For CdH6C2 (P2_1/c), a lattice parameter a of 7.15 Å is targeted, with a tolerance of 0.02 Å. The pressure is varied, and each setting is calculated with HSE06+D3 in VASP. The available runs cover the settings 0, 0.5, 1 and 2 GPa. No other setting can be run.

The search begins at 0 GPa, which gives 7.30 Å. It is known that pressure usually shortens the lattice parameters. With the current value too high, this fixes the side on which the next setting lies. The run at 0.5 GPa gave 7.15 Å. With this result, the target of 7.15 Å is met within the tolerance. The search is complete.